**Finding the share of Cs replaced by Rb that gave CsF (rock salt) a set entropy at 298 K**

Task: find the share of Cs replaced by Rb at which the entropy at 298 K of CsF (rock salt) reached 40.06 J/(K·mol of atoms), within 0.30 J/(K·mol of atoms). Calculations were run with PBEsol in VASP 6.6.1. We could run the calculations at 0, 25, 50, 75 and 100 %, and at no other settings.

Started at 75 %. Result: 42.48 J/(K·mol of atoms). Too high. With only one point the direction was not known, so a second run followed at 50 %, giving 44.28 J/(K·mol of atoms). The result moved away from the target, so the setting was changed to 100 %, on the other side. Result: 40.17 J/(K·mol of atoms). The result lay within the tolerance, so the search stopped there.